## Screening of crystals of space group C2 by formation energy

Among 12 crystals of space group C2, a crystal with a formation energy within 0.07 eV/atom of -0.44 eV/atom is sought. Each candidate is calculated in turn with PBE, using GPAW. The following table lists the mean atomic mass of each candidate, which is already available.

| candidate | mean atomic mass (u) |
|---|---|
| Al4N3F3 | 20.69 |
| CdHg5Te6 | 156.75 |
| Ge2Se3S | 69.04 |
| SiGe2SnS8 | 45.71 |
| InAgTeS | 95.59 |
| CdHg5S6 | 108.98 |
| CdHg5Se6 | 132.43 |
| HfSi3O8 | 32.56 |
| GaTlTeSe | 120.17 |
| Si11Sn | 35.64 |
| Ta3Si5Ge | 83.99 |
| In4SeS5 | 69.86 |

The choice is guided by earlier results for crystals of space group C2, in which a higher mean atomic mass mostly coincides with a higher formation energy.

We start with In4SeS5, which gives -0.52 eV/atom. This is too low, so a crystal with a higher mean atomic mass is next: Ta3Si5Ge, with a mean atomic mass of 83.99 u. It gives -0.42 eV/atom. This crystal meets the target of -0.44 eV/atom within the tolerance, and the search stops.